This search covers 13 crystals that contain magnesium, and the aim is a minimum direct gap of 1.04 eV within 0.20 eV. Candidates are calculated one by one with SCAN in VASP 6.6.1. All calculations start from structures previously relaxed with PBEsol.

Already known for all candidates, the mean atomic mass is listed below.

```json
[
  {"candidate": "MgZnO2", "structure": "P-4m2", "mean atomic mass (u)": 30},
  {"candidate": "LaMg2TaO6", "structure": "C2/m", "mean atomic mass (u)": 46},
  {"candidate": "Cs2MgS2O6", "structure": "R-3m", "mean atomic mass (u)": 41},
  {"candidate": "CaMgC2O6", "structure": "R-3", "mean atomic mass (u)": 18},
  {"candidate": "Mg4Ta2O9", "structure": "P3c1", "mean atomic mass (u)": 40},
  {"candidate": "Mg2CrSO8", "structure": "Amm2", "mean atomic mass (u)": 22},
  {"candidate": "MgZnAl4S8", "structure": "F-43m", "mean atomic mass (u)": 32},
  {"candidate": "MgZn7Te8", "structure": "Pm", "mean atomic mass (u)": 94},
  {"candidate": "Mg2SeS", "structure": "Pmmn", "mean atomic mass (u)": 40},
  {"candidate": "Mg2SiSnSb4", "structure": "I-4", "mean atomic mass (u)": 85},
  {"candidate": "MgZn2CdO4", "structure": "R3m", "mean atomic mass (u)": 41},
  {"candidate": "MgZnCd2Se4", "structure": "P222_1", "mean atomic mass (u)": 79},
  {"candidate": "MgZnAl4Se8", "structure": "F-43m", "mean atomic mass (u)": 59}
]
```

Guiding the choice is a trend seen in earlier results for crystals that contain magnesium, where a higher mean atomic mass mostly goes with a smaller minimum direct gap.

Starting with MgZnAl4Se8, the calculation gives 2.22 eV. The value lies above the target, so the search turns to a higher mean atomic mass and takes MgZnCd2Se4, at 79 u. This gives 1.66 eV. Too high. Next comes Mg2SiSnSb4, whose mean atomic mass is higher, at 85 u, and its result is 0.97 eV. Here the search stops, since this crystal meets the target within the tolerance.